At which pressure does the volume per atom of ZnCu2PbSe4 (I-4) reach 22.1 Å³, within 0.1 Å³? We answer this with PBEsol calculations in the unnamed plane-wave code. The search is limited to the settings 0, 2, 4 and 6 GPa.

Starting at 0 GPa, the calculation gives 23.4 Å³. The current result is too high, and pressure lowers the volume per atom. The next run therefore uses 2 GPa and yields 22.7 Å³. A linear estimate from the last two runs puts the target near 3.7 GPa. We run at 4 GPa, the closest available setting, and obtain 22.1 Å³. The result matches the target of 22.1 Å³ within the tolerance, and the search stops after three runs.